For AlBN2 (Cm), we search for the biaxial strain in the (001) plane that gives a volume per atom of 9.255 Å³ within 0.020 Å³, calculating each setting with rev-vdW-DF2 in Quantum ESPRESSO 7.5. Keep in mind that calculations are available only at -1, -0.5, 0, +0.5 and +1 %, so the answer has to be one of these settings.

Starting at 0 %, we find 9.096 Å³. So far the result is too low. Recall that stretching a crystal usually gives it more volume. Following that, we try +1 % next and obtain 9.252 Å³. That is close enough to the target of 9.255 Å³, and the search ends after two runs.